A crystal with a chosen band gap among crystals that contain selenium

There are 9 crystals that contain selenium to choose from. We want one with a band gap of 5.3 eV, give or take 0.1 eV. We calculate one candidate at a time with TASK in VASP. The relaxation of the structures was done beforehand, with HSE06.

The mean atomic mass of each candidate is already known. It is listed below.

\begin{tabular}{lr}
\hline
candidate & mean atomic mass (u) \\
\hline
MnCd4Te4Se (R3m) & 109.39 \\
BeCd4Te4Se (R3m) & 104.80 \\
Ca2Mg4Se3S3 (P2/m) & 42.54 \\
Zn6SeS5 (P-62m) & 52.63 \\
InCoAgSe3 (Cm) & 86.42 \\
Na3PSe4 (I-43m) & 51.98 \\
AlCuSe2 (I-42d) & 62.12 \\
Mg6SeS5 (P-62m) & 32.09 \\
CaInAgSe3 (Cm) & 83.28 \\
\hline
\end{tabular}

The choice was guided by earlier results for crystals that contain selenium. In that group, those with a higher mean atomic mass mostly have a smaller band gap.

The first candidate is BeCd4Te4Se. Its band gap comes out as 1.8 eV. The result is below the target. The next candidate should have a lower mean atomic mass. We choose Mg6SeS5, at 32.09 u. It gives 5.2 eV. The value is close enough to 5.3 eV. This crystal is the answer.